Effect of strain along [110] under uniaxial stress on the uniaxial stress of TiTaNbC3 (I4mm)

The target is a uniaxial stress of 3.3 GPa for TiTaNbC3 (I4mm), within 0.6 GPa. To find the strain along [110] under uniaxial stress that gives it, runs with MACE-MPA-0 in MACE 0.3.16 were made. Calculations can only be run at -1, -0.5, +0.5 and +1 %.

At -1 %, the first run gives -6.5 GPa.

Because more stretching needs more tensile stress, a value that is too low calls for a move toward +0.5 %. The run there gives 3.0 GPa. This lies within the tolerance, and the search ends here.